**Exercise: screening crystals that contain aluminium for a chosen minimum direct gap**

Among 10 crystals that contain aluminium, which one has a minimum direct gap of 1.114 eV, within 0.200 eV? I find out with HSE06 calculations in the unnamed plane-wave code, one crystal at a time. Before these calculations, I relaxed the crystal structures with a different method, PBEsol.

The following table gives the known mean atomic mass of every candidate.

```
candidate,mean atomic mass (u)
Al2BN3 (P3m1),17.80
Al5Ga2Sb2As5 (R3m),63.75
AlInO3 (P6_3/mmc),37.96
GaAlAs2 (R3m),61.64
YAl2InN4 (P-42m),39.21
AlBiO3 (R3c),56.79
AlIn5Sb6 (P3m1),110.97
SrTiAl2O6 (P4/mmm),28.54
Al4Sb3As (Amm2),68.52
Sr3TaAl3Si2O14 (P321),35.00
```

Earlier results for crystals that contain aluminium show that those with a higher mean atomic mass mostly have a smaller minimum direct gap. I use this to choose the next candidate.

My first calculation is for Sr3TaAl3Si2O14, which gives 6.468 eV. Too high. The next candidate should have a higher mean atomic mass, so I pick AlIn5Sb6 (110.97 u), which gives 0.621 eV. Since the value is too low, I move to Al5Ga2Sb2As5, whose mean atomic mass is lower at 63.75 u. The result is 1.162 eV. This is the crystal I was looking for, so the search ends after three runs.